Out of 11 crystals of space group Cm, the goal is one with an effective hole mass of 0.847 mₑ, within 0.040 mₑ. Candidates are calculated one after another with LDA in CP2K 2026.2. Here are the band gaps of the candidates, taken from calculations done before:

| candidate | band gap (eV) |
|---|---|
| Sn3Se4S2 | 0.4 |
| Bi4Te3S3 | 0.3 |
| Zn3Cd3SeS5 | 1.1 |
| Al3GaSe6 | 1.1 |
| Sc2GaInS6 | 1.2 |
| Si2SeS3 | 2.0 |
| Al4GaBN6 | 4.2 |
| Y2Sc4InN7 | 0.4 |
| CdSnI3Br | 1.6 |
| ScAlInN3 | 1.9 |
| ScAl3O6 | 4.2 |

Looking at earlier results for crystals of space group Cm, the ones with a larger band gap mostly show a larger effective hole mass, so the band gap serves as a guide in the choice.

I started with ScAl3O6, which gives 2.056 mₑ. The result is above the target, so I moved to a crystal with a smaller band gap, namely Zn3Cd3SeS5 (1.1 eV). That gives 0.298 mₑ. A straight line through the last two results puts the target at a band gap of about 2.1 eV. Of the remaining candidates, Si2SeS3 comes nearest (2.0 eV), and it gives 1.348 mₑ. Drawing a straight line through the last two points, the target sits near a band gap of 1.6 eV. The closest remaining crystal is CdSnI3Br, at 1.6 eV, which gives 0.846 mₑ. So this crystal is the one, found after four runs.